The goal is the share of Pb replaced by Hg at which PbTe (rock salt) has a density of 8.363 g/cm³, to within 0.090 g/cm³. Each run uses PBEsol in VASP. Only 0, 25, 50, 75 and 100 % are open to calculation.

We start at 50 % and get 9.049 g/cm³. This is too high. With a single run the direction is unknown, so we test 25 % and get 8.665 g/cm³.

By a linear estimate, the target lies at about 5 %. The closest available setting is 0 %, and it gives 8.312 g/cm³. This is within the tolerance. The search ends.

Here are all the runs, in the order they were done.

| share replaced (%) | density (g/cm³) |
|---|---|
| 50 | 9.049 |
| 25 | 8.665 |
| 0 | 8.312 |